**Ge3SnO8 (P2): reaching a target lattice parameter a by varying the share of Ge replaced by Si**

The task is to find the share of Ge replaced by Si at which Ge3SnO8 (P2) has a lattice parameter a of 4.448 Å. A deviation of 0.009 Å is allowed. Each run uses PBEsol in VASP 6.6.1. Only a fixed set of settings is available. These are 0, 33.3, 66.7 and 100 %.

The first run is at 33.3 %. It gives 4.401 Å. Too low so far. A single run cannot show the direction. We therefore try 100 %, which gives 4.271 Å. A linear estimate from the last two runs points to about 9 %. We take the nearest setting, 0 %. The result is 4.444 Å. The result agrees with 4.448 Å within the tolerance. The search ends after three runs.